Using the unnamed code and r2SCAN, the substitution energy is calculated for candidates from a set of 11 bismuth-doped crystals, one at a time, until a value within 0.1 eV of 2.7 eV is found. Earlier calculations give the following values of distance to the site's neighbours for the candidates.

```
candidate   crystal structure                      defect  mean distance to neighbours (Å)
AlGa5As3P3                 Pm  Bi-doped, cell of 24 atoms                             2.61
Sr3SnO                  Pm-3m  Bi-doped, cell of 35 atoms                             3.68
PdPtGe                     Pm  Bi-doped, cell of 27 atoms                             2.80
ZrTiPd2Si4                 Pm  Bi-doped, cell of 32 atoms                             2.82
Ga2Se3                 I4_1md  Bi-doped, cell of 40 atoms                             2.71
Sr2As                  I4/mmm  Bi-doped, cell of 30 atoms                             3.49
MgCu3Se2S2               P3m1  Bi-doped, cell of 32 atoms                             2.64
PtN2                     Pa-3  Bi-doped, cell of 24 atoms                             2.28
ThRu2Ge2               I4/mmm  Bi-doped, cell of 25 atoms                             2.67
IrSn2                fluorite  Bi-doped, cell of 24 atoms                             2.82
Mg2GeO4                spinel  Bi-doped, cell of 56 atoms                             2.09
```

For bismuth-doped crystals, earlier results indicate that distance to the site's neighbours and substitution energy mostly move in opposite directions: a larger distance to the site's neighbours goes with a lower substitution energy. This relation is used to select candidates.

Run 1, Bi-doped Ga2Se3: 2.3 eV. To raise the result, Bi-doped MgCu3Se2S2 is chosen, whose distance to the site's neighbours is smaller (2.64 Å). Its value is 2.6 eV. The search is complete: the crystal sought has been identified after two runs.